**Which thickness of a film with (100) faces gives Cd3Br4F2 (I4/mmm) the wanted electron affinity**

This search sought the thickness of a film with (100) faces giving Cd3Br4F2 (I4/mmm) an electron affinity of 5.28 eV, within 0.03 eV. All runs used PBEsol with GPAW. Runs were possible only at 4, 7.9, 11.9 and 15.8 Å.

The search started at 7.9 Å, which gave 4.81 eV.

Too low, but one point did not fix the direction. A second run at 15.8 Å gave 5.29 eV.

The tolerance was met at this point, and the search for 5.28 eV was complete.